This section finds the biaxial strain in the (001) plane at which the density of YNiC2 (Amm2) comes to 6.03 g/cm³, within 0.01 g/cm³, using calculations with r2SCAN in VASP 6.6.1. Calculations are available only at -3, -2, -1 and 0 %.

The first run, at -1 %, gives 5.95 g/cm³. So far the value is too low. It is known that stretching a crystal usually lowers its density, and this points to -3 % as the next setting. The calculation there gives 6.11 g/cm³.

The last two runs, joined by a straight line, point to about -2.0 %. The nearest setting on offer is -2 %. It gives 6.03 g/cm³. The search ends at -2 %, where the value of 6.03 g/cm³ meets the target, after three runs.